To find the biaxial strain in the (10-10) plane at which Ga3InCu4O8 (P-3m1) has an in-plane stress of -7.302 GPa (within 0.700 GPa), I ran a series of PBEsol calculations with VASP 6.6.1. We can run the calculation at -2, -1, +1 and +2 % and at no other setting.

The first run, at +1 %, gives 3.372 GPa. Because more stretching needs more tensile stress, a result that is too high points toward -2 %. Running that setting gives -7.489 GPa. The result is within the tolerance, which ends the search after two runs. Interpolated from the runs, exactly -7.302 GPa corresponds to around -1.95 %.